The task is to find, among 12 crystals that contain arsenic, a crystal whose shear modulus is 25.4 GPa, allowing a deviation of 3.0 GPa. We calculate the candidates one after another with PET-OMAD-S in UPET.

The table below lists the mean nearest-neighbour distance of each candidate, as known from earlier calculations.

| candidate | structure | mean nearest-neighbour distance (Å) |
|---|---|---|
| AlInSbAs | Pmm2 | 2.5814 |
| Ca2AsCl | R-3m | 2.9011 |
| Al2InAsN2 | I-4m2 | 2.0740 |
| Al4GaIn3As8 | Amm2 | 2.4919 |
| InB3As4 | P-43m | 2.1981 |
| Ta2AsP | Amm2 | 2.5304 |
| Ge5As3 | P4/mmm | 2.6650 |
| Ga4SbAs2P | I-42m | 2.4208 |
| K3As | P6_3/mmc | 3.3376 |
| Sc2ZrAs2Se2 | Pmmm | 2.6666 |
| IrAsSe | P2_13 | 2.4563 |
| Al5As3P2 | Cm | 2.3956 |

Earlier results for crystals that contain arsenic show that those with a larger mean nearest-neighbour distance mostly have a lower shear modulus. We use this trend to guide our choice. The first candidate is Al5As3P2, with a calculated shear modulus of 37.9 GPa. We are above the target, so we look for a larger mean nearest-neighbour distance. The choice falls on Ta2AsP, with 2.5304 Å, which gives 106.2 GPa. The value for Ta2AsP lies further from the target than before, so the mean nearest-neighbour distance cannot be the only consideration. We nevertheless continue with the search. Since the value is too high, the next candidate should have a larger mean nearest-neighbour distance. We take K3As (3.3376 Å) and find 6.5 GPa. The result lies below the target. We therefore turn to Sc2ZrAs2Se2, which has a smaller mean nearest-neighbour distance of 2.6666 Å, and obtain 43.8 GPa. From a straight line through the last two results we estimate a mean nearest-neighbour distance of about 2.9976 Å. The best match among the remaining crystals is Ca2AsCl (2.9011 Å), for which we find 24.5 GPa. This crystal therefore meets the target of 25.4 GPa, and the search is complete. It took five runs.